### Finding a target density among crystals that contain nitrogen

The goal is a crystal with a density of 6.27 g/cm³. A deviation of up to 0.20 g/cm³ is accepted. There are 12 crystals that contain nitrogen to choose from. We calculate them one by one with PET-OMat-S+D3(BJ) in UPET 0.3.1.

The table below gives the known mean atomic mass of each candidate.

| candidate | mean atomic mass (u) |
|---|---|
| Al6PN5 (P-6m2) | 21.91 |
| GaIn3N4 (P6_3mc) | 58.78 |
| ScAl2Ga2InN6 (Cm) | 36.44 |
| ZnPbNCl (P3m1) | 80.51 |
| ScInN2 (P-3m1) | 46.95 |
| YAl7N8 (Cmmm) | 24.36 |
| B2PN (P-6m2) | 16.65 |
| Ga3InN4 (P-43m) | 47.50 |
| ScInN2 (Pmmn) | 46.95 |
| Mg2ZnSi3N6 (Cm) | 23.52 |
| Hf3Si3N8 (R3) | 52.27 |
| Ga7InN8 (P3m1) | 44.68 |

Earlier work on crystals that contain nitrogen shows a trend. A higher mean atomic mass mostly comes with a higher density. The next candidate is chosen with this in mind.

First comes YAl7N8. Its result is 4.47 g/cm³. This lies below the target. We therefore try Ga7InN8, whose mean atomic mass is higher, at 44.68 u. Its result is 6.18 g/cm³. This crystal meets the target of 6.27 g/cm³. No more candidates need testing.